We're searching for the pressure that gives Ba2NbBiO6 (P4/mmm) a mean nearest-neighbour distance of 2.222 Å, plus or minus 0.002 Å, by running r2SCAN in VASP 6.6.1 at several settings. Runs exist for 0, 2.5, 5, 7.5 and 10 GPa. Those are the only settings we can pick from.

We start at 0 GPa and get 2.254 Å. The value so far is too high. We know that pressure usually brings the atoms closer together, so the next setting should lie on the side that corrects this. That points to 2.5 GPa, which gives 2.243 Å. If we draw a straight line through the last two runs, it reaches the target at about 7.3 GPa. The nearest setting we can use is 7.5 GPa, and that gives 2.222 Å. So the result falls within the tolerance, and the search is finished after three runs.